Among 10 crystals with the zinc-blende structure, we look for one whose minimum direct gap equals 1.759 eV within 0.100 eV. SIESTA calculates the minimum direct gap at the WC level for one candidate at a time. The table below lists the known mean atomic mass of each candidate.

```
candidate  mean atomic mass (u)
CdSe                      95.69
GaN                       41.87
BSb                       66.28
SiC                       20.05
GaP                       50.35
HfC                       95.25
MgO                       20.15
TiC                       29.94
ZrC                       51.62
CdS                       72.23
```

Earlier results show a trend within crystals with the zinc-blende structure. A higher mean atomic mass mostly comes with a smaller minimum direct gap, which points to the next candidate. The search begins with MgO. Its minimum direct gap comes out at 3.348 eV. The result exceeds the target. We move to a higher mean atomic mass and take GaP (50.35 u), which yields 1.782 eV. The result lies within the tolerance, so this is the crystal we look for, found after two runs.